This search looks for the pressure at which the mean nearest-neighbour distance of WP (Pnma) hits 2.4512 Å to within 0.0010 Å, using PET-MAD-S 1.6 as implemented in UPET. Runs are possible only at 0, 3, 6 and 12 GPa.

Our first setting is 6 GPa. It gives 2.4415 Å. Our last value was too low, and since pressure usually brings the atoms closer together, we know where to look next. The run at 3 GPa gives 2.4465 Å. Fitting a straight line to the last two runs gives an estimate of about 0.2 GPa. We take 0 GPa, as close as we can get, and obtain 2.4516 Å. This is close enough. The answer is 0 GPa, with 2.4516 Å.